Problem: at which thickness of a hydrogen-capped film with (001) faces does the band gap of Ge (diamond) reach 1.07 eV, within 0.04 eV? I answer this with optB88-vdW calculations in SIESTA 5.4.2. Before these calculations, I relaxed the crystal structures with PBEsol. I can only carry out calculations at 5.7, 7.1, 8.5 and 9.9 Å and at no other setting.

The first run, at 5.7 Å, gives 1.84 eV.
Starting from the extreme setting gave a value that is too high, so I move inward to 7.1 Å. The result is 1.48 eV.
Still not far enough. I move on to 8.5 Å and obtain 1.20 eV.
That moved toward the target but fell short. I continue to 9.9 Å and get 1.04 eV.
With this I have met the target of 1.07 eV after four runs.